This search runs through 8 crystals of three elements, one r2SCAN+rVV10 calculation in the unnamed code at a time, until a shear modulus of 26.0 GPa, within 0.4 GPa, turns up.

From earlier calculations, the volume per atom of each candidate is known. The values are as follows.

```json
[
  {"candidate": "NiH2O2", "structure": "P-3m1", "volume per atom (Å³)": 7.49},
  {"candidate": "TaCu3Te4", "structure": "P-43m", "volume per atom (Å³)": 25.68},
  {"candidate": "TaCu3Se4", "structure": "P-43m", "volume per atom (Å³)": 22.11},
  {"candidate": "Bi2Te2Se", "structure": "R-3m", "volume per atom (Å³)": 32.96},
  {"candidate": "MgSiAs2", "structure": "I-42d", "volume per atom (Å³)": 23.20},
  {"candidate": "CdSO4", "structure": "Pmn2_1", "volume per atom (Å³)": 11.98},
  {"candidate": "ZrZnF6", "structure": "Fm-3m", "volume per atom (Å³)": 16.20},
  {"candidate": "TaCu3S4", "structure": "P-43m", "volume per atom (Å³)": 20.20}
]
```

The search draws on a trend in earlier results for crystals of three elements. Those with a larger volume per atom mostly show a lower shear modulus. TaCu3S4 goes first, with a shear modulus of 28.2 GPa. Since the value lies above the target, we choose TaCu3Se4 for its larger volume per atom, 22.11 Å³. Its result is 25.9 GPa. With that, the search finds its crystal and ends.